The task in this entry is to find, among 14 crystals of space group Cm, one whose formation energy is -0.48 eV/atom within 0.09 eV/atom. Each candidate is calculated separately with r2SCAN+rVV10 in the unnamed code. I list the candidates with their mean atomic mass, which is known in advance.

| candidate | mean atomic mass (u) |
|---|---|
| In2B4AsN5 | 34.82 |
| Al3B4N7 | 15.87 |
| TaFeSe4 | 92.11 |
| Ta2PtP3F3 | 78.54 |
| Al2B4AsN5 | 20.18 |
| CrW2MoO12 | 44.23 |
| Zr8C3N5 | 52.24 |
| W2Te3S | 130.42 |
| W3Te5Se | 140.94 |
| Ge7SnTe4 | 94.79 |
| Ga2B4AsN5 | 27.30 |
| Ge2Sb4Te7Se | 114.61 |
| La3ScO6 | 55.77 |
| Mg4ZnCd2O7 | 35.67 |

Among crystals of space group Cm, a higher mean atomic mass has mostly gone with a higher formation energy in earlier results. I let this guide which candidate to try.

A first calculation, for La3ScO6, gives a formation energy of -3.70 eV/atom.

To bring the value up I take W3Te5Se, whose mean atomic mass of 140.94 u is higher. It yields -0.16 eV/atom.

On a straight line through the last two results the target lies at a mean atomic mass of about 133.24 u, so I go to W2Te3S, which comes nearest among the rest at 130.42 u. It yields -0.28 eV/atom.

From the last two results, a straight line points to a mean atomic mass of about 112.89 u. I take Ge2Sb4Te7Se, whose mean atomic mass of 114.61 u is the closest remaining, and get -0.12 eV/atom.

This goes against the rule: Ge2Sb4Te7Se lies further from the target than before. So mean atomic mass alone does not settle the matter, and I continue. To bring the value down I take TaFeSe4, whose mean atomic mass of 92.11 u is lower. It yields -0.54 eV/atom.

This is the crystal I was looking for.